This problem asks for the biaxial strain in the (0001) plane that brings the mean nearest-neighbour distance of MoN (P6_3/mmc) to 2.1414 Å, within 0.0010 Å. Each run is an LDA calculation in Quantum ESPRESSO. Only the settings -1, 0, +1 and +2 % are available for the runs.

Starting at 0 %, the calculation gives 2.1338 Å.

It is known that stretching a crystal usually moves its atoms apart. As the value so far is too low, the next setting lies on the side this indicates, and the run at +1 % gives 2.1416 Å.

The result agrees with the target of 2.1414 Å within the tolerance, so the search is complete after two runs.